## Films that contain tungsten: which one has the wanted electron affinity

The question is which of 8 films that contain tungsten has an electron affinity of 3.46 eV, within 0.10 eV. The electron affinity is calculated with PBEsol in GPAW 26.7.0, one candidate at a time. Each candidate has a known band gap from previous calculations. The table shows these values.

| candidate | crystal structure | film | band gap (eV) |
|---|---|---|---|
| NiWO4(001) | P2/c | 4.9 Å | 0.489 |
| WSiC2(11-20) | P3m1 | 7.7 Å | 0.000 |
| WSnTe2S2(110) | Imm2 | 5.4 Å | 0.537 |
| Sr2MgWO6(100) | I4/m | 8.3 Å | 1.828 |
| Hf2WO6(010) | – | 8 Å, W at the surface | 1.517 |
| WO3(100) | P4/ncc | 10.5 Å | 1.437 |
| ZnWO4(001) | P2/c | 9.9 Å | 2.857 |
| MgWO4(110) | I4_1/amd | 7.1 Å | 3.807 |

The choice of candidate relies on earlier results for films that contain tungsten. In those results, the electron affinity is mostly smaller where the band gap is larger. First, WSnTe2S2(110) is calculated. It gives 4.72 eV. This lies above the target. Next is Sr2MgWO6(100), whose band gap is larger, at 1.828 eV. Its result is 3.59 eV. This is too high. So a crystal with a larger band gap is next: ZnWO4(001), with 2.857 eV. It gives 4.94 eV. The result for ZnWO4(001) moved away from the target, against the rule of thumb. So the band gap is not all that counts. The search goes on. Since the result is above the target, we look for a larger band gap. MgWO4(110), at 3.807 eV, gives 3.41 eV. The result is within the tolerance of the target. This crystal is the answer, found after four runs.